## Targeting a specified minimum direct gap in Si3SnO8 (C2/m) through control of biaxial strain in the (100) plane

The question addressed is which biaxial strain in the (100) plane brings the minimum direct gap of Si3SnO8 (C2/m) to 5.27 eV, within 0.02 eV. Answers are obtained from HSE06@PBE calculations carried out in GPAW 26.7.0. The geometries were taken from an earlier relaxation with r2SCAN. Within this study, a crystal can be evaluated at -0.5, 0, +0.5 and +1 % only.

The first run, at 0 %, gives 5.48 eV. As the result exceeds the target and its dependence on the setting is not yet known, a second point is taken at +1 %, which gives 5.27 eV. The result lies within the tolerance, so the search is concluded.